Goal: among 13 crystals that contain oxygen, find one with a Young's modulus of 246 GPa (tolerance 7 GPa). Each candidate is calculated separately in VASP 6.6.1 at the PBEsol level.

Each candidate already has a calculated formation energy. These are:

| candidate | structure | formation energy (eV/atom) |
|---|---|---|
| MgZnMo2O8 | P2 | -2.1380 |
| CaAlBiO | P6_3mc | -1.5138 |
| Sr2SiGeO6 | Fm-3m | -2.6358 |
| TaNbO4 | Pmmm | -2.6701 |
| Ba2HfTiO6 | P4mm | -3.3533 |
| GaAuO2 | P6_3/mmc | -1.2484 |
| ZrTiO4 | R-3m | -3.1905 |
| Na2LiRh3O6 | C2/m | -1.2342 |
| ZnO | zinc blende | -1.4822 |
| LaTaSiGeO8 | I-4m2 | -2.6581 |
| HfGe2SnO8 | Cmmm | -2.1784 |
| ZnIn2O4 | spinel | -1.5987 |
| Mg2TiSiO6 | Cm | -2.9127 |

Guide for the choice: in earlier results for crystals that contain oxygen, a higher formation energy mostly comes with a lower Young's modulus.

Run 1 is GaAuO2. Result: 158 GPa. To bring the value up, MgZnMo2O8 is chosen (formation energy -2.1380 eV/atom, lower). Result: 118 GPa. The result for MgZnMo2O8 moved away from the target, against the rule of thumb. So the formation energy is not all that counts. To bring the value up, Ba2HfTiO6 is chosen (formation energy -3.3533 eV/atom, lower). Result: 249 GPa. Ba2HfTiO6 meets the target with 249 GPa, after three runs.